### Searching crystals of four elements for a target volume per atom

The aim is to find, among 12 crystals of four elements, one with a volume per atom of 10.022 Å³, within a tolerance of 0.500 Å³. The calculations use PET-OMat-S in UPET 0.3.1 and are done one candidate at a time. Before the search, we already know the mean atomic mass of each candidate, as listed below.

| candidate | mean atomic mass (u) |
|---|---|
| Al8CoCuRh2 (Cmmm) | 45 |
| Sr2VSbO6 (P4/mmm) | 44 |
| YScInN3 (P3m1) | 48 |
| Al2Ga3InAs6 (Pm) | 69 |
| InBPN (R3m) | 43 |
| ZrHfRu4Si4 (P4/mmm) | 79 |
| Li2TaVO6 (R3) | 34 |
| K2BaGeO4 (I-4) | 44 |
| La2BeSb2Se (P-6m2) | 102 |
| ZrInCuBi (P4/nmm) | 120 |
| MnFeNi5Pt (Pmm2) | 75 |
| In2B4P3N3 (Cm) | 34 |

In earlier results for crystals of four elements, the volume per atom was mostly larger when the mean atomic mass was higher. The next candidate is chosen with this in mind. We start with ZrHfRu4Si4. Its volume per atom is 15.620 Å³. Since the result exceeds the target, the next choice is YScInN3, whose mean atomic mass of 48 u is lower. It yields 13.073 Å³. The result lies above the target, so the search moves to a lower mean atomic mass. Li2TaVO6, at 34 u, gives 10.287 Å³. This is the crystal we were looking for, and the search ends here.